The aim is to find the pressure at which CoSn (P6/mmm) has a c-axis Drude plasma energy of 7.211 eV, to within 0.030 eV. I use PBEsol in the unnamed code. The settings I can compute are limited to 0, 5, 10 and 20 GPa.

My first run is at 0 GPa. It gives 7.007 eV. My first run used the setting at one end of the range, and its result came out too low. That leaves only settings on one side, so I ran 10 GPa next, which gives 7.365 eV. Fitting a straight line to the last two runs, I expect the target near 5.7 GPa. The run at 5 GPa, the nearest option, gives 7.197 eV. The value is close enough to 7.211 eV, so I end the search after three runs.